For AlAg (Pmmn), the biaxial strain in the (010) plane is to be found at which the volume per atom equals 17.48 Å³ to within 0.02 Å³. The question is answered by calculations with RPBE, using VASP 6.6.1. No settings other than -1.2, 0, +1.2 and +2.4 % were considered in the calculations.

The search is started at 0 %, where 17.34 Å³ is obtained. The next run used +1.2 %, which gave 17.49 Å³. This setting was chosen on the side indicated by physics, since stretching a crystal usually gives it more volume and the preceding value was too low. This value lies within the tolerance, so the search was concluded after two runs.